Which shear strain between [001] and [110] gives SiO2 (rutile) a mean nearest-neighbour distance of 1.768 Å? The tolerance is 0.001 Å. Runs with PET-OMat-S+D3(BJ) in UPET 0.3.1 settle this. Each run must use one of the settings 0, +1.5, +3 and +4.5 %.

Run one is at +3 %. It gives 1.758 Å. This is too low. One run does not show which way to go. A second run at +1.5 % gives 1.763 Å. Drawing a straight line through the last two results gives about 0.0 %. The closest setting available is 0 %. It yields 1.768 Å. The tolerance is met. The search is complete after three runs.

Table of runs, in order of calculation:

```
strain (%)  mean nearest-neighbour distance (Å)
3                                         1.758
1.5                                       1.763
0                                         1.768
```